This section seeks, among 12 crystals of space group I4/mmm, one whose longitudinal speed of sound is 6.36 km/s within 0.10 km/s. Each candidate is calculated in turn with PBEsol in VASP.

Listed below is the mean atomic mass of each candidate, which is already known.

| candidate | mean atomic mass (u) |
|---|---|
| SrCd2Si2 | 74 |
| Cd3PbSe2S2 | 96 |
| SrPd2Si2 | 71 |
| YCo2B2 | 46 |
| Li3BrCl2 | 29 |
| NbAl3 | 43 |
| ZrTi3H8 | 20 |
| SrRu2P2 | 70 |
| BaCu2Se2 | 84 |
| Cu2PtRh | 106 |
| Ti2Ta3 | 128 |
| Sr4Sb2O | 87 |

Among crystals of space group I4/mmm, a higher mean atomic mass has mostly gone with a lower longitudinal speed of sound in earlier results, and the choice of candidates follows this. A first calculation for BaCu2Se2 yields 3.80 km/s. To bring the value up, the next candidate is Li3BrCl2, whose mean atomic mass is lower at 29 u. The result is 4.75 km/s. With the value too low, ZrTi3H8 follows, having a lower mean atomic mass of 20 u. It gives 6.35 km/s. The tolerance is satisfied, which identifies this crystal as the one the search was looking for.